# Matching a chosen shear modulus within crystals that contain oxygen

Aim: find among 16 crystals that contain oxygen one whose shear modulus is 48 GPa, within 3 GPa. Candidates are run one by one with SevenNet-l3i5 in SevenNet 0.13.0. The formation energy of each candidate is known from earlier calculations:

| candidate | structure | formation energy (eV/atom) |
|---|---|---|
| ZrTiSn2O6 | R3m | −2.3275 |
| Na2PbO2 | I4/mmm | −0.9657 |
| Zn4CdGeO6 | Cm | −1.2307 |
| LaLuAl2O6 | P2_1/c | −3.1378 |
| CdSi2SnO6 | C2/c | −2.1062 |
| Ca2Nb2O7 | Cmc2_1 | −2.8334 |
| MgZnAl4O8 | F-43m | −2.8091 |
| Sr2ZrPbO6 | P4/mmm | −2.4038 |
| Nb4TlO5F | P4/mmm | −2.0723 |
| Cd3SiO | Pm-3m | −0.0045 |
| YMg4NbO8 | I-4 | −2.6418 |
| LiTaO3 | R-3c | −2.6954 |
| In4TeSeO4 | Cmmm | −0.9726 |
| Sr2RuSnO6 | C2/m | −1.9554 |
| LaTaO4 | Cmmm | −3.0335 |
| Y2AsPO8 | I-4m2 | −2.6896 |

Among crystals that contain oxygen, a higher formation energy has mostly gone with a lower shear modulus in earlier results. The search uses this as a guide.

The calculation for Nb4TlO5F, the first candidate, gives 60 GPa. As the result is above the target, the next candidate should have a higher formation energy. Sr2RuSnO6, at −1.9554 eV/atom, comes out at 47 GPa. This is the crystal we were looking for, so the search stops here.